**A crystal with a chosen density among crystals that contain ruthenium**

Aim: find which of 11 crystals that contain ruthenium has a density of 7.503 g/cm³, within 0.300 g/cm³. The density is calculated with AM05 in VASP, one candidate at a time. For every candidate, the mean atomic mass is known in advance. It is listed below.

```
candidate   structure  mean atomic mass (u)
TiAlNiRu         P4mm                 58.65
Ti3Ru4         I4/mmm                 78.27
AlRu        CsCl type                 64.03
HfRu2N3         P-3m1                 70.44
Sr2ZrRuO6      P4/mmm                 46.35
TiNbAl2Ru4     P4/mmm                 74.88
Pd3RuSi8        Pm-3m                 53.75
TaNbRu2        P4/mmm                119.00
ScRu        CsCl type                 73.01
CoRuSi4        P4/mmm                 45.39
TaNbRhRu5        Pmm2                110.26
```

Guide for the search: in earlier results for crystals that contain ruthenium, the density is mostly higher where the mean atomic mass is higher.

The search starts with Pd3RuSi8. Result: 5.826 g/cm³. The last result is too low, so the search moves to a higher mean atomic mass. HfRu2N3 (70.44 u) gives 11.817 g/cm³. A linear estimate places the target near a mean atomic mass of 58.42 u. The next candidate is TiAlNiRu (58.65 u), the closest of those remaining, with a result of 7.431 g/cm³. It matches 7.503 g/cm³ within the tolerance. The search ends with this crystal.